Adjusting thickness of a film with (110) faces to obtain a given mean nearest-neighbour distance for TiC (zinc blende)

Aim: the thickness of a film with (110) faces that brings the mean nearest-neighbour distance of TiC (zinc blende) to 2.021 Å, within 0.001 Å. Method: PBE in SIESTA. The set of settings I can compute is fixed to 5, 8.3, 11.6 and 14.9 Å, and no other setting can be checked.

I begin with a run at 5 Å and obtain 1.992 Å. Because the starting setting was already at the edge of the range and its result was too low, the search can only move in one direction. I take 8.3 Å and obtain 2.001 Å. Moving in the same direction, I run next at 14.9 Å and obtain 2.021 Å. The result lies within the tolerance. I end the search after three runs.